The question considered is which thickness of a hydrogen-capped film with (001) faces brings the band gap of Si (diamond) to 2.020 eV, with a tolerance of 0.070 eV. It is answered by PBEsol calculations in Quantum ESPRESSO. Calculations are available only at the following settings: 4.1, 9.5, 14.9 and 20.4 Å.

At 9.5 Å, the initial calculation yields 1.177 eV. The result lies below the target. To establish the direction, a second calculation is performed at 4.1 Å, which yields 2.068 eV. With this result the target of 2.020 eV is met within the tolerance, and the search ends.